Our aim was to locate the biaxial strain in the (001) plane at which ZnBeTeS (Cm) has a density of 4.51 g/cm³, allowing a deviation of 0.01 g/cm³, and we did this through a series of MACE-MPA-0 calculations in MACE. Only the settings -1.6, -0.8, 0, +0.8 and +1.6 % were available for runs, and no values between them have been computed.

A first run at 0 % yielded 4.60 g/cm³. Since stretching a crystal usually lowers its density, and the value found so far was too high, the search shifted to +1.6 %, where the result was 4.51 g/cm³. This brought the search to an end after two runs: the setting +1.6 % gives 4.51 g/cm³, as close to 4.51 g/cm³ as required.